This entry determines the biaxial strain in the (100) plane at which the density of Si4SnC5 (I-4m2) reaches 4.30 g/cm³, within 0.01 g/cm³, using PET-MAD-S 1.6 calculations in UPET. Runs exist for -1.5, -0.75, 0, +0.75 and +1.5 % only.

A first calculation at 0 % returns 4.25 g/cm³. At this point the value is too low. From physics, stretching a crystal usually lowers its density, so −0.75 % comes next, with a result of 4.30 g/cm³. The search is complete after two runs, since the result lies within the tolerance.